Finding the biaxial strain in the (100) plane that gives ZnFeNiO4 (Imma) the wanted density

Problem: at which biaxial strain in the (100) plane does the density of ZnFeNiO4 (Imma) reach 5.386 g/cm³, to within 0.006 g/cm³? We answer this with CHGNet 0.3.0 calculations in the chgnet package. Keep in mind that calculations are available only at -1, -0.5, 0, +0.5 and +1 %, so the answer has to be one of these settings.

At 0 %, the first calculation yields 5.412 g/cm³. So far the result is too high. Recall that stretching a crystal usually lowers its density. Following that, we try +1 % next and obtain 5.353 g/cm³.

The linear estimate through the last two runs is about +0.44 %. At +0.5 %, the nearest setting available, the result is 5.383 g/cm³. This meets the target of 5.386 g/cm³ within the tolerance, so no further runs are needed.